### Choosing the biaxial strain in the (0001) plane that gives In2TeSe (P-6m2) its target mean nearest-neighbour distance

The mean nearest-neighbour distance of In2TeSe (P-6m2) is to be brought to 2.7326 Å, within 0.0020 Å, by choosing the biaxial strain in the (0001) plane. Each run is an r2SCAN+D3(BJ) calculation in GPAW. Only 0, +1.5, +3 and +4.5 % may be used as settings for the runs.

We start at +4.5 % and obtain 2.7707 Å. So far the result is too high, and stretching a crystal usually moves its atoms apart. This points to +3 %, where we obtain 2.7575 Å. A linear estimate from the last two runs puts the target near +0.2 %. We take the closest setting, 0 %, and obtain 2.7325 Å. This is within the tolerance of the target, so the search ends here.

All the runs mentioned so far are given in the table below, in the order of calculation.

| strain (%) | mean nearest-neighbour distance (Å) |
|---|---|
| 4.5 | 2.7707 |
| 3 | 2.7575 |
| 0 | 2.7325 |